This experiment determines, with PBEsol in VASP, the biaxial strain in the (001) plane at which In2AsP (P-4m2) has a volume per atom within 0.04 Å³ of 27.32 Å³. Only the settings -1.2, 0, +1.2 and +2.4 % are available for the calculations.

Run 1, at 0 %, gives 26.77 Å³. At this stage the result is too low, and stretching a crystal usually gives it more volume. Setting +1.2 % is therefore run next. It gives 27.06 Å³. Drawing a straight line through the two latest results puts the target near +2.3 %, so the next run is at +2.4 %. It gives 27.32 Å³. With this result inside the tolerance, the search is concluded.